The aim of this part is to find the biaxial strain in the (0001) plane at which the density of Al2O3 (R3m) reaches 3.78 g/cm³, to within 0.01 g/cm³, using rigid-ion Morse calculations in LAMMPS 22 Jul 2025. Only the settings -0.75, 0, +0.75 and +1.5 % were available for the runs.

At 0 %, the first calculation gives 3.85 g/cm³. Physics gives a clear hint here: stretching a crystal usually lowers its density. With the value too high, the next setting to try was +1.5 %, and it produced 3.78 g/cm³. Finally, +1.5 % gives 3.78 g/cm³, meeting the target of 3.78 g/cm³ after two runs.